# Screening crystals that contain platinum by density

Which of 12 crystals that contain platinum has a density of 15.0 g/cm³, within 0.4 g/cm³? We calculate the density for one candidate at a time with PBE in SIESTA. The mean atomic mass is already known for each candidate.

| candidate | structure | mean atomic mass (u) |
|---|---|---|
| Lu2GaPt8Sb | R3m | 175 |
| TiPt7Si5Ge3 | Pm | 111 |
| PtMo | Pmma | 146 |
| NiPtF6 | R-3 | 46 |
| NiPtSiGe | Pmc2_1 | 89 |
| Fe3Pt | Cu3Au type | 91 |
| FeCoNiPt | Pmmm | 92 |
| PtRu2 | CdI2 type | 132 |
| V2NiPtSi4 | Pm | 58 |
| VPt3 | I4/mmm | 159 |
| AlCuPt | Fmmm | 95 |
| CoPdPt2Si4 | Pm | 83 |

Earlier results on crystals that contain platinum show mean atomic mass and density rising together in most cases. So a higher mean atomic mass points to a higher density.

First comes V2NiPtSi4, with a result of 6.9 g/cm³. This lies below the target. We move to a higher mean atomic mass and pick PtMo (146 u). It gives 15.7 g/cm³. The last two results, joined by a straight line, point to a mean atomic mass of about 139 u. Nearest among the remaining crystals is PtRu2, with 132 u. Its result is 15.2 g/cm³. So this crystal is the one. The search took three runs.